At what share of Pd replaced by Au does the density of CaPd2Si2 (Fmmm) reach 6.75 g/cm³, within 0.10 g/cm³? We answer this with PBEsol calculations in VASP. Calculations can only be run at the following settings: 0, 25, 50, 75 and 100 %.

The run at 75 % comes out at 8.15 g/cm³.

The value is above the target. With only one point the direction is unclear, so a second run at 25 % was made, giving 6.75 g/cm³.

This is close enough to 6.75 g/cm³, and the search ends after two runs.